At which biaxial strain in the (0001) plane does the in-plane stress of MgTiO3 (R-3) come to 7.5 GPa, within 0.8 GPa? Calculations with rigid-ion Morse in LAMMPS are used to answer this. Calculations are available only at the following settings: -2, -1, +1 and +2 %.

Starting at +1 %, the result is 3.9 GPa. Because more stretching needs more tensile stress, a value that is too low points the search towards +2 %, where the result is 7.6 GPa. The result agrees with the target of 7.5 GPa within the tolerance, so the search stops here.